The aim is to find the pressure that brings the volume per atom of Zn2Al2O5 (P6_3/mmc) to 10.117 Å³ within 0.030 Å³, using PET-OMat-S calculations performed in UPET 0.3.1. The available runs are restricted to the settings 0, 4, 8 and 12 GPa.

The search starts at 0 GPa, where the result is 10.550 Å³. As the current value is too high and pressure lowers the volume per atom, the search moves to 8 GPa. The result there is 10.107 Å³. The value is within the tolerance of the target, so the search stops here, after two runs in total. The setting for exactly 10.117 Å³, interpolated between the runs, is about 7.82 GPa.